## BaSrZr2O6 (Amm2): biaxial strain in the (100) plane required for a target band gap

At which biaxial strain in the (100) plane does the band gap of BaSrZr2O6 (Amm2) come to 3.192 eV, within 0.005 eV? This is determined with PBEsol in SIESTA 5.4.2. The accessible settings are limited to -2, -1, 0, +1 and +2 %.

The first run, at 0 %, gives 3.150 eV. This falls short of the target, and a single point does not show which way to move. A run at −2 % gives 3.098 eV.

A linear estimate from the last two runs puts the target at about +1.6 %. The nearest setting available is +2 %, which gives 3.194 eV. This lies within tolerance, so the search stops after three runs.